This search uses PBEsol in Quantum ESPRESSO to find out at which strain along [001] under uniaxial stress the density of PbO2 (Pa-3) comes to 10.15 g/cm³, within 0.01 g/cm³. Runs can be done only at 0, +1.5, +3 and +4.5 %, and at no other settings.

We start at +4.5 %, which gives 10.12 g/cm³. The current value is too low. It is known that stretching a crystal usually lowers its density, so +3 % is the sensible next setting. It gives 10.17 g/cm³. The target of 10.15 g/cm³ lies between what +3 % and +4.5 % give, and those two are neighbours, so no setting remains to try. Neither result is within tolerance. The best available is +3 % with 10.17 g/cm³, and linear interpolation suggests about +3.6 %.